To determine the biaxial strain in the (001) plane at which PdSi (Pnma) attains a volume per atom of 15.056 Å³, within 0.020 Å³, a series of PBE calculations was carried out in VASP. Calculations are available only at -1.5, -0.75, 0, +0.75 and +1.5 %, so the search is confined to these settings.

At -0.75 %, the initial run yields 14.937 Å³. It is known that stretching a crystal usually gives it more volume. As the result so far was too low, the search continued with +0.75 %, yielding 15.164 Å³. According to a linear estimate from the last two runs, the target lies near +0.04 %. At 0 %, the nearest setting available, the calculation yields 15.050 Å³. This lies within the tolerance, and the search ended there.